Target: a minimum direct gap of 2.5 eV, within 0.1 eV. Candidates: 13 crystals of four elements. Method: LDA in GPAW, one candidate per run. The crystal structures were relaxed beforehand with rev-vdW-DF2. The table lists the known mean atomic mass of each candidate.

```
candidate          mean atomic mass (u)
ZnGe2SnO4 (Cm)                       49
GaGe2SbS5 (P3m1)                     55
MgGeSn2O4 (Cm)                       50
AgBiNCl (R3m)                        92
WMo2Se2S4 (P3m1)                     74
HgWTeO6 (P-42_1m)                    68
Mo2Te2SeS (P3m1)                     93
Ge7SnTe3Se5 (Pm)                     88
CdGe2SnO4 (Cm)                       55
Mg2CdSnO4 (Pm)                       43
SrSiS2F2 (Pmn2_1)                    36
ZrPt2SnS8 (P2)                       71
WSiGeO6 (P2)                         42
```

Within crystals of four elements, earlier results indicate that the minimum direct gap is mostly smaller where the mean atomic mass is higher. This guides which candidate comes next.

Candidate one is GaGe2SbS5, at 0.5 eV.

Below the target. Next is SrSiS2F2, whose mean atomic mass is lower at 36 u, giving 2.5 eV.

This is the crystal the search was looking for.